Aim: find among 13 crystals of four elements one whose transverse speed of sound is 2.602 km/s, within 0.100 km/s. Candidates are run one by one with PET-MAD-S 1.6 in UPET 0.3.1.

From earlier work, the mean nearest-neighbour distance of each candidate is as follows.

| candidate | structure | mean nearest-neighbour distance (Å) |
|---|---|---|
| Zr2HfTi2N5 | R-3m | 2.2043 |
| Ga6Sb4AsP | Cm | 2.4895 |
| ZnCd5TeSe5 | Cm | 2.6054 |
| ZrHfCN | P4/mmm | 2.3084 |
| Ti2TaNbN4 | P2/m | 2.1332 |
| Hf4PdPt3Ge4 | P-43m | 2.6420 |
| Ga3In3Sb2As4 | Cm | 2.5468 |
| LuCdCuAs2 | P3m1 | 2.5995 |
| AlGa3BiSb3 | Pmm2 | 2.6736 |
| Cs2PdPt2S4 | C2/m | 2.6545 |
| ReWMoO9 | P3m1 | 1.8681 |
| ScAlGa2S6 | R3 | 2.4033 |
| Ag2SbPS6 | Cm | 2.2344 |

Among crystals of four elements, a larger mean nearest-neighbour distance has mostly gone with a lower transverse speed of sound in earlier results. The search uses this as a guide. The calculation for Ti2TaNbN4, the first candidate, gives 3.808 km/s. That is too high, so a crystal with a larger mean nearest-neighbour distance is next: ScAlGa2S6, whose mean nearest-neighbour distance is 2.4033 Å. It gives 3.138 km/s. A straight line through the last two results puts the target at a mean nearest-neighbour distance of about 2.6194 Å. Of those left, ZnCd5TeSe5 (2.6054 Å) is nearest, and it gives 1.736 km/s. On a straight line through the last two results, the target would lie at a mean nearest-neighbour distance of roughly 2.4806 Å. Among the remaining candidates Ga6Sb4AsP comes closest, with 2.4895 Å. It gives 2.555 km/s. This is the crystal we were looking for, so the search stops here.